Among 11 crystals of space group Cmc2_1, we look for one with a band gap of 9.25 eV, within 0.20 eV. The band gap is calculated with r2SCAN using GPAW 26.7.0, for one candidate after another. The table below lists the formation energy of each candidate, taken from earlier calculations.

```json
[
  {"candidate": "Zn2CdS3", "formation energy (eV/atom)": -0.94},
  {"candidate": "Na2Se2S", "formation energy (eV/atom)": -0.77},
  {"candidate": "MgZnCdTeSe2", "formation energy (eV/atom)": -0.93},
  {"candidate": "Na2S3", "formation energy (eV/atom)": -0.82},
  {"candidate": "Si2N2O", "formation energy (eV/atom)": -1.76},
  {"candidate": "GeSnTe4", "formation energy (eV/atom)": -0.07},
  {"candidate": "MgZn2TeSe2", "formation energy (eV/atom)": -0.94},
  {"candidate": "B2O3", "formation energy (eV/atom)": -2.52},
  {"candidate": "ZrWMoN3", "formation energy (eV/atom)": -0.78},
  {"candidate": "ZrGeTe4", "formation energy (eV/atom)": -0.61},
  {"candidate": "Na6ZnSe2S2", "formation energy (eV/atom)": -1.23}
]
```

Earlier results for crystals of space group Cmc2_1 show that those with a higher formation energy mostly have a smaller band gap, and this guides the choice of candidates.

Our first choice is MgZn2TeSe2, and its band gap turns out to be 1.65 eV.

As the value falls short of the target, a crystal with a lower formation energy is chosen next. This is B2O3, at -2.52 eV/atom, and the result is 9.34 eV.

This matches the target within the tolerance, so this crystal is the one we were looking for.